The question here is at which share of Be replaced by Zn the lattice parameter c of BeO (wurtzite) reaches 4.801 Å, within 0.040 Å. Calculations with PBE in VASP 6.6.1 are used to answer it. Calculations are available only at the following settings: 0, 16.7, 50, 83.3 and 100 %.

We begin at 0 % and obtain 4.407 Å. The opening run was placed at the edge of the range of settings. Its result fell short of the target, which leaves only the settings on one side to explore. Moving to 50 % gives 4.811 Å. This is close enough to 4.801 Å to end the search, which took two runs in total.